## Selecting a crystal from films that contain aluminium by its ionisation energy

The task is to find, among 16 films that contain aluminium, a crystal with an ionisation energy of 5.9 eV to within 0.1 eV. Each candidate is calculated in turn with r2SCAN in VASP. The crystal structures used here had been relaxed beforehand with a different method, PBEsol. The candidates and their band gaps, known from earlier calculations, are listed below.

| candidate | crystal structure | film | band gap (eV) |
|---|---|---|---|
| Y2ScAlO6(11-20) | P-6m2 | 7.0 Å | 3.70 |
| AlBAs2(11-20) | R3m | 5.5 Å | 0.60 |
| Al2SbAs(11-20) | R3m | 10.5 Å | 0.72 |
| Y2AlGaN4(010) | Cm | 8.7 Å | 1.79 |
| Al4SbAs2P(11-20) | R3m | 4.1 Å | 2.15 |
| AlGa2P2N(100) | Imm2 | 7.2 Å | 0.80 |
| ScAl2InO6(010) | P2_1/c | 7.7 Å | 3.01 |
| AlGa2In2P5(11-20) | R3m | 6.0 Å | 0.76 |
| CaAlAs(11-20) | P3m1 | 7.9 Å | 0.49 |
| Al2GaIn3As3P3(010) | Cm | 6.1 Å | 0.71 |
| AlH3(010) | Pnnm | 11.0 Å | 3.44 |
| Al2O3(0001) | P3_121 | 8.3 Å | 4.18 |
| InAlSb2(11-20) | R3m | 6.7 Å | 0.23 |
| NbAlO4(100) | C2/m | 17.4 Å | 3.62 |
| AlGa4As3P2(11-20) | R3m | 7.9 Å | 1.35 |
| Al5InO9(0001) | – | 13 Å, In at the surface | 2.46 |

Earlier results for films that contain aluminium show that those with a larger band gap mostly have a higher ionisation energy, and this guided the choice of candidates.

The first calculation, for ScAl2InO6(010), yields 6.6 eV.

Since the result lies above the target, we turn to a crystal with a smaller band gap, namely Al4SbAs2P(11-20) (2.15 eV), which yields 5.8 eV.

This crystal therefore meets the target of 5.9 eV, which completes the search after two runs.